For BaSnO3 (cubic perovskite), the question is which strain along [110] under uniaxial stress gives a density of 7.24 g/cm³ within 0.01 g/cm³. It is answered with PBEsol calculations, run in GPAW. For this question the available settings are -1.5, -0.75, 0, +0.75 and +1.5 %. No other values can be computed.

At -1.5 %, the first run yields 7.26 g/cm³. It is known that stretching a crystal usually lowers its density. As the value obtained so far is too high, the search moves to 0 %, and the result there is 7.20 g/cm³. Following a straight line through the last two runs, the target lies near -1.00 %. The next run uses -0.75 %, the nearest setting, and gives 7.23 g/cm³. Since this falls within the tolerance, the search is complete after three runs.

The table below lists every run described above, in the order in which it was made.

| strain (%) | density (g/cm³) |
|---|---|
| -1.5 | 7.26 |
| 0 | 7.20 |
| -0.75 | 7.23 |